Locating the wanted electron affinity among films with (11-20) faces

Goal: an electron affinity of 3.19 eV, within 0.09 eV, among 10 films with (11-20) faces. One candidate per run, calculated with HSE06@PBE in GPAW. Crystal structures come from a prior relaxation with PBEsol.

Each candidate's band gap, as obtained in earlier calculations, is given here.

| candidate | crystal structure | film | band gap (eV) |
|---|---|---|---|
| Cd2PI(11-20) | R3m | 4.3 Å | 3.02 |
| AlBP2(11-20) | P3m1 | 10.5 Å | 1.44 |
| MgSiN2(11-20) | R3m | 7.7 Å | 2.83 |
| KBrF6(11-20) | R-3 | 11.3 Å | 5.04 |
| SrClF(11-20) | P6_3/mmc | 4.1 Å | 7.20 |
| GaAlAs2(11-20) | R3m | 4.0 Å | 2.39 |
| MgO(11-20) | wurtzite | 9.9 Å | 4.74 |
| NaLiCl2(11-20) | R-3m | 9.4 Å | 5.92 |
| SiSn(11-20) | P3m1 | 8.5 Å, H-capped | 1.77 |
| CaCdF4(11-20) | R-3m | 5.7 Å | 5.95 |

In earlier results on films with (11-20) faces, band gaps and electron affinities mostly move in opposite directions, a larger band gap going with a smaller electron affinity. The search relies on this.

1. The search starts with MgO(11-20), whose electron affinity comes out as 2.26 eV.
2. To raise the result, MgSiN2(11-20) is tried, with a smaller band gap of 2.83 eV. It gives 2.88 eV.
3. The last two results give a linear estimate of about 1.88 eV for the band gap, so SiSn(11-20), at 1.77 eV, is next. It gives 3.16 eV.

This is the crystal being looked for. The search ends after three runs.